We look for the biaxial strain in the (11-20) plane that brings the minimum direct gap of MgHf2ZnO6 (R3) to 4.874 eV, within 0.005 eV, using r2SCAN calculations in VASP. Each candidate setting must come from this list: -0.5, 0, +0.5 and +1 %.

Starting at 0 %, we get 4.964 eV.

That is too high, and one run does not show which way to go, so we try +0.5 %. It gives 4.922 eV.

A linear estimate places the target around +1.07 %. We take the nearest setting, +1 %, and obtain 4.875 eV.

This one is within the tolerance, and the search finishes.